### Strain along [001] under uniaxial stress required for a target density in LuSc2N3 (Immm)

Calculations with WC in SIESTA determine the strain along [001] under uniaxial stress at which the density of LuSc2N3 (Immm) comes to 7.06 g/cm³, within 0.01 g/cm³. The available settings are limited to 0, +0.8, +1.6 and +2.4 %.

Starting at 0 % gives a value of 7.17 g/cm³. It is known that stretching a crystal usually lowers its density. The value so far being too high, +1.6 % was chosen next and gave 7.10 g/cm³. A linear estimate from the last two results puts the target near +2.51 %. The closest setting is +2.4 %, which gives 7.06 g/cm³. The value is close enough to the target, so no further run is needed. The search took three runs.